To find, among 13 crystals of space group P-6, the one with a longitudinal speed of sound of 3.6 km/s, within 0.1 km/s, I calculated the candidates one by one using SevenNet-0 in SevenNet 0.13.0.

Earlier calculations give the mean nearest-neighbour distance for every candidate, and I have collected these in the following table.

```
candidate	mean nearest-neighbour distance (Å)
MgCdPt4	2.831
Ta2Co12P7	2.221
Ba2MgS3	2.621
HfTaVN3	2.123
Zr3Co3SiGe2	2.541
Ti3Co3SiGe2	2.423
Hf3Co3SiGe2	2.515
TaNbVN3	2.086
Ca3Ag3AsP2	2.782
Ba2ZnS3	2.552
Hf3Ge3N8	1.917
MgAuPt4	2.818
Ta3Co3SiGe2	2.447
```

Among crystals of space group P-6, a larger mean nearest-neighbour distance has mostly gone with a lower longitudinal speed of sound in earlier results, which helped decide which candidate to try.

1. My first choice was Ba2MgS3, and its longitudinal speed of sound turned out to be 4.2 km/s.
2. Being too high, the result pointed to a crystal with a larger mean nearest-neighbour distance. That was MgCdPt4, at 2.831 Å, with a result of 3.6 km/s.

That matches 3.6 km/s, so this crystal is the one the search was after.